The aim is to find which of 8 crystals of space group Fm-3m has an effective electron mass of 0.370 mₑ, within 0.009 mₑ. The effective electron mass is calculated for one candidate at a time with LDA in VASP 6.6.1.

For each candidate, the minimum direct gap has been determined in earlier calculations:

```json
[
  {"candidate": "Cs2NaYF6", "minimum direct gap (eV)": 7.37},
  {"candidate": "Cs2AgBiF6", "minimum direct gap (eV)": 3.21},
  {"candidate": "Cs2LiSbI6", "minimum direct gap (eV)": 2.11},
  {"candidate": "Cs2TlBiF6", "minimum direct gap (eV)": 2.32},
  {"candidate": "Cs2RbYF6", "minimum direct gap (eV)": 6.35},
  {"candidate": "Cs2NaAlF6", "minimum direct gap (eV)": 7.39},
  {"candidate": "NaLaSn2O6", "minimum direct gap (eV)": 1.94},
  {"candidate": "K3Sb", "minimum direct gap (eV)": 0.98}
]
```

Earlier results for crystals of space group Fm-3m show that a larger minimum direct gap mostly goes with a larger effective electron mass. This tendency guided the choice of candidates.

1. NaLaSn2O6 is calculated first and gives 0.236 mₑ.
2. The value falls short of the target. The next candidate therefore has a larger minimum direct gap: Cs2AgBiF6, at 3.21 eV, which gives 0.733 mₑ.
3. A linear estimate based on the two most recent results suggests a minimum direct gap near 2.28 eV. Calculated next is Cs2TlBiF6, the nearest remaining at 2.32 eV, giving 0.416 mₑ.
4. A linear estimate from the last two results places the target near a minimum direct gap of 2.19 eV. The closest remaining candidate is Cs2LiSbI6 (2.11 eV), which gives 0.330 mₑ.

The search ended without a result. On the evidence of the computed values and the rule that guided the selection, the sought crystal would have a minimum direct gap between 2.11 eV and 2.32 eV, but none of the remaining untried candidates falls within that range. The closest value obtained was that of Cs2LiSbI6, at 0.330 mₑ.